The question is which strain along [100] under uniaxial stress gives Sn4SeS7 (Pm) a volume per atom of 23.651 Å³, within a tolerance of 0.030 Å³. Each step is a calculation with SevenNet-l3i5+D3(BJ), carried out in SevenNet. Because runs can only be performed at -3, -1.5, 0, +1.5 and +3 %, the question comes down to choosing among these settings.

The search begins at 0 %, where the result is 23.371 Å³. So far the result is too low. Physics offers a guide here: stretching a crystal usually gives it more volume. Following that hint, the next run uses +1.5 % and yields 23.509 Å³. A straight line through the last two runs reaches the target at about +3.0 %. The nearest available setting is +3 %, which gives 23.649 Å³. The result sits close enough to the target to count as a hit, and the search finishes after three runs.